# Tuning the maximum zone-centre phonon frequency without LO shift of Bi2Te3 (R-3m) by biaxial strain in the (0001) plane

The aim here is a maximum zone-centre phonon frequency without LO shift of 144 cm⁻¹ for Bi2Te3 (R-3m), accurate to 1 cm⁻¹, and the setting to vary is the biaxial strain in the (0001) plane. All runs use PBE+D3(BJ) in CP2K. It is worth stating the constraint explicitly: the only settings available for runs are -1.2, 0, +1.2 and +2.4 %.

At 0 %, the starting point, the result is 141 cm⁻¹.

The result lies below the target, and one run alone does not tell us the direction. At −1.2 % we get 144 cm⁻¹. That meets the tolerance, and we can stop after two runs.